Selecting a crystal from crystals of space group R3m by its effective electron mass

The aim of this numerical experiment is to find, among 13 crystals of space group R3m, one whose effective electron mass is 0.235 mₑ within 0.020 mₑ. The effective electron mass is calculated with PBEsol in CP2K 2026.2, one candidate at a time.

Values of the minimum direct gap from earlier calculations are available for all candidates and are listed below.

```
candidate,minimum direct gap (eV)
Cd5Se2S3,0.5
KSiAsO,0.5
Si3Sn2C5,2.1
Zr2Fe2AsI,0.6
ZnCd4Te5,0.5
SrSnPCl,1.2
Y2GaInN4,1.1
Zn5Te4Se,0.6
Al5SbAs4,0.6
KPO3,3.2
BaSnPCl,1.2
KNbO3,3.1
GaAlAs2,0.6
```

The choice of candidate follows a trend seen in earlier results for crystals of space group R3m: where the minimum direct gap is larger, the effective electron mass is mostly larger as well. For Si3Sn2C5, with which the search opens, the result is 0.287 mₑ. To bring the value down toward the target, a crystal with a smaller minimum direct gap is chosen next: SrSnPCl, at 1.2 eV, which gives 0.223 mₑ. Since the value falls inside the tolerance, the search ends here with this crystal as the one sought.